# The mean nearest-neighbour distance of Ti3SiSe8 (C2/m) as a function of biaxial strain in the (100) plane

The aim is the biaxial strain in the (100) plane that brings the mean nearest-neighbour distance of Ti3SiSe8 (C2/m) to 2.473 Å within 0.001 Å. The calculations use PBEsol in Quantum ESPRESSO. Calculations are available only at -2.4, -1.6, -0.8 and 0 %.

Starting at 0 %, we obtain 2.479 Å. It is known that stretching a crystal usually moves its atoms apart. As the result was too high, the search moved to -0.8 % and obtained 2.473 Å. The target of 2.473 Å is thus met within the tolerance, and the search stops here.